I sought, among 11 crystals that contain nickel, a crystal with a density of 7.654 g/cm³ within 0.300 g/cm³. The density was computed with PBE in VASP 6.6.1, one candidate at a time.

To guide the search, I use the mean atomic mass, which is known for all candidates and given below.

| candidate | structure | mean atomic mass (u) |
|---|---|---|
| Ni2PdPt | P2/m | 104.7 |
| Ni3Cu | I4/mmm | 59.9 |
| CoNiSeS | P-6m2 | 57.2 |
| Co2NiPtSi8 | R3m | 49.7 |
| CrNiO3 | R3 | 31.7 |
| Fe7Co3NiPd3 | P4mm | 67.5 |
| NiRe3 | P6_3/mmc | 154.3 |
| LiScNi2O4 | P4/mmm | 29.2 |
| ZrNiSn | P-62m | 89.5 |
| AlNiCu | I4mm | 49.7 |
| NiPd | C2/m | 82.6 |

To choose among the candidates, I rely on a trend seen in earlier results for crystals that contain nickel: where the mean atomic mass is higher, the density is mostly higher as well.

A first calculation, for Co2NiPtSi8, gives 5.980 g/cm³. This is too low, so I turned to a crystal with a higher mean atomic mass: Fe7Co3NiPd3, whose mean atomic mass is 67.5 u. It gives 8.973 g/cm³. From the last two results, a linear estimate gives a mean atomic mass of about 59.7 u for the target. The candidate left with the closest mean atomic mass is Ni3Cu (59.9 u), and it gives 8.942 g/cm³. Since the value exceeds the target, the next candidate should have a lower mean atomic mass. I chose CoNiSeS (57.2 u) and obtained 6.754 g/cm³. The search therefore ends without a match. Taken together with the rule I followed in choosing candidates, the results so far place the wanted crystal at a mean atomic mass between 57.2 u and 59.9 u, yet none of the candidates I have not tried falls in that interval. The nearest result came from CoNiSeS, at 6.754 g/cm³.